Runs with PET-MAD-S 1.6 in UPET are used to find the strain along [100] under uniaxial stress at which TaNbMoP3 (Amm2) reaches a density of 8.400 g/cm³. A deviation of up to 0.006 g/cm³ is accepted. Calculations are available only at -2, -1, 0, +1 and +2 %.

Run 1 is at 0 % and gives 8.348 g/cm³. A result that is too low calls for a change of setting. The change is chosen because stretching a crystal usually lowers its density. −2 % is taken next. It yields 8.402 g/cm³.

The result matches the target of 8.400 g/cm³ within the tolerance. No further run is needed. Interpolation between the runs puts exactly 8.400 g/cm³ at about −1.93 %.